## A screen of crystals of space group Fdd2 by maximum atomic spin moment

To find which of 13 crystals of space group Fdd2 reached a maximum atomic spin moment of 1.02 μB, within 0.10 μB, candidates were calculated singly with PBE+U in VASP 6.6.1.

Previous calculations supplied the starting point, namely the volume per atom of each candidate, listed here.

| candidate | volume per atom (Å³) |
|---|---|
| Rb2NiC2O6 | 16.49 |
| SrV2P2O10 | 11.93 |
| K2NiSi2O6 | 15.21 |
| V2Te2O9 | 14.08 |
| Mn2Mo2O7 | 14.09 |
| NiAg2Si2O6 | 13.91 |
| Fe2S2O9 | 17.13 |
| Rb3Fe2O4 | 18.34 |
| V2CdP2O10 | 11.42 |
| K2CoC2O6 | 15.60 |
| NiAg2Ge2O6 | 14.66 |
| Tl2NiSi2O6 | 16.07 |
| Li2CoGe2O6 | 12.68 |

The choice of candidates drew on a pattern seen earlier in crystals of space group Fdd2: where the volume per atom was larger, the maximum atomic spin moment was mostly larger as well.

First came NiAg2Si2O6, and its maximum atomic spin moment turned out to be 1.80 μB. Too high, and the search moved to a smaller volume per atom, choosing Li2CoGe2O6 (12.68 Å³), which gave 2.69 μB. Contrary to the rule of thumb, Li2CoGe2O6 took the value further from the target. The volume per atom alone did not decide the outcome, and the search continued. With the result too high, the next pick was V2CdP2O10, whose volume per atom was smaller at 11.42 Å³. It gave 1.08 μB. That was close enough to 1.02 μB, so this crystal was the one the search had been looking for. It took three runs.